This section searches for the pressure that brings the lattice parameter c of Co4Si3Ge (R3) to 7.63 Å, within 0.01 Å. All runs use PET-MAD-S 1.6 in UPET. The calculations are possible at 0, 2.5, 5 and 7.5 GPa and at no other setting.

The first run, at 2.5 GPa, gives 7.69 Å.
The current value is too high, and pressure usually shortens the lattice parameters. The next setting is therefore 5 GPa. It returns 7.66 Å.
From a linear estimate based on the last two runs, we expect the target near 7.5 GPa. We run at 7.5 GPa, the closest available setting, and obtain 7.63 Å.
This meets the target of 7.63 Å within the tolerance, and the search finishes after three runs.